# Determination of the biaxial strain in the (001) plane that gives HfSiO4 (I-4m2) a prescribed band gap

The band gap of HfSiO4 (I-4m2) depends on the biaxial strain in the (001) plane. The setting at which it reaches 5.765 eV, within 0.010 eV, is located here by calculations with HSE06@PBE in GPAW. The crystal structures had previously been relaxed with LDA, and these calculations were made on the relaxed structures. The available settings are restricted to -1.5, -0.75, 0, +0.75 and +1.5 %, and no intermediate values can be computed.

The first run, at 0 %, gives 5.861 eV. As the result is too high and its dependence on the setting is not yet known, a second run is carried out at +0.75 %. The value obtained is 5.911 eV. Drawing a straight line through the two most recent results, one expects the target at roughly -1.44 %. At -1.5 %, the nearest setting to this, the value is 5.766 eV. The result is thus close enough to the target, and the search is complete after three runs.